For Mn4Ni3Pd (Im-3m), we seek the biaxial strain in the (111) plane at which the maximum atomic spin moment comes to 3.136 μB within 0.006 μB, using LDA calculations in Quantum ESPRESSO. Calculations are available only at 0, +1, +2 and +3 %, so the answer must be chosen from these settings.

The first run, at +3 %, gives 3.177 μB. A value above the target at the extreme first setting leaves only the settings on one side. Of these, +1 % comes next and yields 3.095 μB. A straight line through the last two runs reaches the target near +2.0 %. The nearest available setting, +2 %, gives 3.135 μB. The result is within the tolerance, which ends the search after three runs.

A complete list of the runs, in the order they were made, appears in the table below.

```
strain (%)  max. spin moment of an atom (μB)
3                                      3.177
1                                      3.095
2                                      3.135
```